**Crystals that contain tin screened by formation energy**

We seek, among 8 crystals that contain tin, one whose formation energy is −0.365 eV/atom within 0.090 eV/atom, calculating the formation energy of one candidate at a time with r2SCAN in the unnamed plane-wave code.

Earlier calculations give the following values of volume per atom for the candidates.

```
candidate	volume per atom (Å³)
SnS2 (Fd-3m)	23.680
Nb3Ni3Si2GeSn (Pm)	15.624
Si4GeSnN8 (Pm)	11.645
Si3Ge4Sn (P-43m)	22.991
Sn2Pb3S5 (R-3m)	25.805
HfSnO4 (Cm)	14.299
Sn4TeSe2S5 (Cm)	25.971
HfSnO4 (Cmmm)	12.353
```

The choice is guided by earlier results for crystals that contain tin, in which those with a larger volume per atom mostly also have a higher formation energy.

First candidate: Si4GeSnN8, with a formation energy of −0.777 eV/atom.

The result falls short of the target. Next: HfSnO4 (Cm), whose volume per atom is larger (14.299 Å³). Result: −2.716 eV/atom.

Against the rule of thumb, HfSnO4 (Cm) moved the result away from the target. Volume per atom alone does not decide, and the search goes on. Since the last result is too low, the next candidate has a larger volume per atom: Sn4TeSe2S5, at 25.971 Å³, giving −0.424 eV/atom.

This meets the target of −0.365 eV/atom, so the search ends with this crystal.